**Finding a suitable longitudinal speed of sound among crystals of space group P-3m1**

We have 10 crystals of space group P-3m1 and want one with a longitudinal speed of sound of 7.30 km/s, within 0.10 km/s. The longitudinal speed of sound is calculated for one candidate at a time, with PET-MAD-S 1.6 using UPET.

We begin with what is already known. Earlier calculations provide the volume per atom for every candidate, and these values are collected here.

```
candidate	volume per atom (Å³)
Rb2LiAu3	32.1
Al2GaInSe6	24.4
Lu2InN3	12.9
Hf2TaC3	12.0
Lu2ScAl9	18.0
KTlCl2	32.3
TaNbN2	10.7
AlAuSn2	23.1
NbAl5	16.4
WMoB4	9.1
```

In earlier results for crystals of space group P-3m1, the volume per atom and the longitudinal speed of sound have mostly moved in opposite directions, so that a larger volume per atom usually means a lower longitudinal speed of sound. We follow this pattern when choosing the next candidate. First we calculate Al2GaInSe6 and obtain 3.45 km/s. As the value falls short of the target, a crystal with a smaller volume per atom is chosen next. This is WMoB4, at 9.1 Å³, and the result is 7.29 km/s. This crystal therefore meets the target, and the search stops after two runs.